This search determines the share of Ru replaced by Rh that brings the lattice parameter a of Ru (fcc) to 3.8301 Å (tolerance 0.0010 Å). Each run is a PBE calculation in CP2K. Runs are available only at 0, 25, 50, 75 and 100 %.

Run 1 at 75 %: 3.8373 Å. The value exceeds the target. With a single point the direction is unknown, so the next run is at 50 %, giving 3.8306 Å. The value falls inside the tolerance, and the search ends here.